### Biaxial strain in the (001) plane as a control parameter for the band gap of BaHf2SnO6 (Pmm2)

This section describes a search for the biaxial strain in the (001) plane that brings the band gap of BaHf2SnO6 (Pmm2) to 5.23 eV, with a tolerance of 0.01 eV. All runs use GLLB-SC in GPAW. The crystal structures used here had been relaxed beforehand with r2SCAN. Calculations can be performed only at -0.8, 0, +0.8 and +1.6 %.

At 0 %, a value of 5.15 eV is obtained in the first run.

With the value too low and the direction unknown, the next run is placed at +0.8 %, where 5.05 eV is found.

From a linear estimate based on the last two results, the target is expected near -0.64 %. The closest setting that can be used is -0.8 %, where 5.23 eV is obtained.

The target is thereby met within the tolerance, so no further runs are made.

For reference, all runs are tabulated below in order of execution.

```
strain (%)  band gap (eV)
0                    5.15
0.8                  5.05
-0.8                 5.23
```